## Which of the crystals that contain indium meets a target longitudinal speed of sound

Which of 14 crystals that contain indium has a longitudinal speed of sound of 3.8 km/s, within 0.2 km/s? The longitudinal speed of sound is calculated with PBEsol in VASP, one candidate at a time. Earlier calculations provide these mean nearest-neighbour distances for the candidates:

| candidate | structure | mean nearest-neighbour distance (Å) |
|---|---|---|
| YSc2InN4 | C2/m | 2.2723 |
| Y2Sc5InN8 | P4/mmm | 2.2772 |
| Al3GaIn2Sb6 | P3m1 | 2.6926 |
| InAgSn | P3m1 | 2.8645 |
| Y3Mg2In | P-3m1 | 3.1818 |
| AlIn3SbAsP2 | Cm | 2.5100 |
| Al2InP3 | I-4m2 | 2.4014 |
| InCuAg2 | P3m1 | 2.7385 |
| GaInTeS | Pmn2_1 | 2.5904 |
| Sc3AlInN5 | Cm | 2.1583 |
| Y3InN4 | Cmmm | 2.3818 |
| Na2In2SeS3 | Cm | 2.7034 |
| Ta3In | P4/mmm | 2.8510 |
| Cs2InAgCl6 | Fm-3m | 2.7727 |

Earlier results for crystals that contain indium show that a larger mean nearest-neighbour distance mostly goes with a lower longitudinal speed of sound. This guides the choice. The first run, on Cs2InAgCl6, yields 3.4 km/s. Too low, so the search moves to a smaller mean nearest-neighbour distance and takes Na2In2SeS3 (2.7034 Å), which yields 4.5 km/s. Linear estimate: a mean nearest-neighbour distance of about 2.7475 Å. Nearest remaining candidate: InCuAg2, at 2.7385 Å, giving 3.7 km/s. This is the crystal the search was looking for.